# Determination of the strain along [11-20] under uniaxial stress that gives ScAlO3 (R3m) a specified transverse strain

Calculations with PET-MAD-S 1.6 in UPET 0.3.1 are used to find the strain along [11-20] under uniaxial stress at which the transverse strain of ScAlO3 (R3m) comes to -0.7 %, to within 0.1 %. Calculations are available only at -2, -1, +1 and +2 %.

The search begins at -2 %, where the result is 0.6 %. The value obtained so far is too high. Since a crystal that is stretched in one direction usually shrinks across it, the next setting is -1 %, which gives 0.3 %. A linear estimate from the last two runs places the target at about +2.3 %. The run is made at +2 %, the nearest available setting, and gives -0.7 %. The result meets the target of -0.7 % within the tolerance, so the search stops after three runs.